## Finding the pressure that gives Ta2O5 (C2/c) a chosen volume per atom

The volume per atom of Ta2O5 (C2/c) is to reach 11.6 Å³ within 0.1 Å³. The pressure needed is found by calculations with PET-OMAD-S in UPET 0.3.1. The available settings are limited to 0, 3, 6 and 9 GPa.

The first run, at 0 GPa, gives 12.0 Å³.

As pressure lowers the volume per atom, a value that is too high points to 6 GPa. That run gives 11.4 Å³.

The last two runs, joined by a straight line, put the target near 4.0 GPa. At 3 GPa, the closest setting available: 11.7 Å³.

The search is complete after three runs, as this result lies within tolerance.